## Which biaxial strain in the (11-20) plane gives VGa3O7 (R3m) the wanted volume per atom

At what biaxial strain in the (11-20) plane does the volume per atom of VGa3O7 (R3m) reach 11.678 Å³, within 0.020 Å³? Calculations with r2SCAN+rVV10 in the unnamed code answer this. Only -1, 0, +1 and +2 % can be used as settings.

The search starts at 0 %. The result there is 11.775 Å³. The value so far is too high. It is known that stretching a crystal usually gives it more volume. The next setting is therefore -1 %. It gives 11.668 Å³.

The search ends here, after two runs. The result is within the tolerance. By interpolation, exactly 11.678 Å³ corresponds to about -0.91 %.